### Tuning the volume per atom of AlIn2N3 (Cmc2_1) through the strain along [010] under uniaxial stress

The volume per atom of AlIn2N3 (Cmc2_1) is to be brought to 13.428 Å³, within 0.008 Å³, by choosing the strain along [010] under uniaxial stress. Calculations use PBEsol in GPAW. Only the settings -3, -2, -1 and 0 % are available for calculation.

A first calculation at 0 % gives 13.543 Å³. The search has so far given a value that is too high. We used the fact that stretching a crystal usually gives it more volume to choose the next setting. That setting is -1 %. The result is 13.488 Å³.

The last two runs, joined by a straight line, point to about -2.1 %. The closest available setting, -2 %, gives 13.433 Å³. The target is met within the tolerance. The search ends with this run.